**A crystal with a set ionisation energy among sheets that contain antimony**

Goal: find among 14 sheets that contain antimony one with an ionisation energy of 6.82 eV within 0.03 eV. Candidates are calculated one after another using HSE06@PBE in GPAW. Before these calculations, the geometries were relaxed with PBEsol.

Table of band gaps, one per candidate, from earlier calculations:

```
candidate	band gap (eV)
Bi3SbSe6	1.23
BiSb3Se2S4	1.26
Sb2SeS2	1.41
BiSbTeSeS	1.54
BiSb3TeSe5	1.02
HgSbS3	2.18
BiSb3Te2Se2S2	1.06
Bi4Sb2Te9	1.21
Bi6Sb2Se11S	1.23
Bi4Sb4Te4Se7S	1.42
BiSb3S6	1.25
Bi4Sb2Te7S2	1.09
BiSb3Te4S2	1.14
HgSbSe3	1.23
```

The search relies on earlier results for sheets that contain antimony. In these, the ionisation energy is mostly higher where the band gap is larger. The search starts with Sb2SeS2, which gives 5.46 eV. The value is too low, so the search moves to a larger band gap. BiSbTeSeS has 1.54 eV, and its result is 6.02 eV. That is too low. Next comes a crystal with a larger band gap: HgSbS3, at 2.18 eV. It gives 6.80 eV. This is the crystal that was looked for. The search ends here.